Using EAM in LAMMPS 22 Jul 2025, we calculate the Debye temperature of 11 crystals of space group P4mm that contain platinum one by one until one reaches 237 K within 2 K.

For every candidate, we know the mean atomic mass in advance, as the table shows.

```json
[
  {"candidate": "FeCoNiPt", "mean atomic mass (u)": 92.1},
  {"candidate": "TiPdPt2", "mean atomic mass (u)": 136.1},
  {"candidate": "CoCu2Pt", "mean atomic mass (u)": 95.3},
  {"candidate": "Fe2Co3Pt3", "mean atomic mass (u)": 109.2},
  {"candidate": "Co2NiCu4Pt", "mean atomic mass (u)": 78.2},
  {"candidate": "CoNiCuPt", "mean atomic mass (u)": 94.1},
  {"candidate": "Co3Cu3Pt2", "mean atomic mass (u)": 94.7},
  {"candidate": "Co3Pd3Pt2", "mean atomic mass (u)": 110.8},
  {"candidate": "Fe2Co3Cu2Pt7", "mean atomic mass (u)": 127.2},
  {"candidate": "FeNi4Pd2Pt", "mean atomic mass (u)": 87.3},
  {"candidate": "Co3Ni3Pt2", "mean atomic mass (u)": 92.9}
]
```

Among crystals of space group P4mm that contain platinum, a higher mean atomic mass mostly goes with a lower Debye temperature, according to earlier results. The search uses this to pick the next candidate.

For Fe2Co3Pt3, the first candidate, we obtain a Debye temperature of 279 K. Too high. The next candidate, TiPdPt2, has a higher mean atomic mass (136.1 u) and yields 236 K. This crystal meets 237 K, and the search concludes.